Screening crystals that contain potassium for a target Young's modulus

Which of 8 crystals that contain potassium has a Young's modulus of 44.4 GPa, within 10.0 GPa? To find out, the Young's modulus is calculated with MACE-MPA-0 in MACE, one candidate at a time. For every candidate, the volume per atom is known from previous calculations, as the following table shows.

```
candidate  structure  volume per atom (Å³)
RbKSb2O6      P4/mmm                13.361
KHgAs3O6          R3                20.488
K2PtH6         Fm-3m                14.993
K3TaSb2O9       Cmmm                13.065
Rb3KSeS4         R3m                35.129
KNaTaNbO6       Pmmm                12.982
K4ZnCd3O6         P1                18.398
KLaZrO4       P4/nmm                16.540
```

Past results for crystals that contain potassium suggest that a larger volume per atom mostly comes with a lower Young's modulus. The search leans on that tendency when picking candidates.

1. The first candidate is RbKSb2O6, and its Young's modulus comes out at 227.7 GPa.
2. That is too high, so the next candidate should have a larger volume per atom: KHgAs3O6, with 20.488 Å³. It gives 12.0 GPa.
3. Joining the last two results with a straight line points to a volume per atom of about 19.417 Å³. Among those still untried, K4ZnCd3O6 (18.398 Å³) is nearest, and its result is 51.3 GPa.

That is within the tolerance, so this crystal is the one the search was looking for, found after three runs.